**Tuning the band gap of RbI (CsCl type) through the biaxial strain in the (001) plane**

Using GPAW with PBEsol, we search for the biaxial strain in the (001) plane at which the band gap of RbI (CsCl type) comes to 3.447 eV within 0.002 eV. The calculations are limited to a fixed set of settings, namely -2, -1, 0, +1 and +2 %.

We start at +2 %, which gives 3.245 eV. With the first run already at an end of the range and its value too low, there was just one direction left to go. Moving that way to +1 % gave 3.338 eV. A linear estimate through the two most recent results points to about −0.2 %. At 0 %, the nearest setting available, we get 3.431 eV. The step helped, though not enough. Continuing to −1 % gives 3.448 eV. This meets the tolerance, and the search ends here, having taken four runs in total.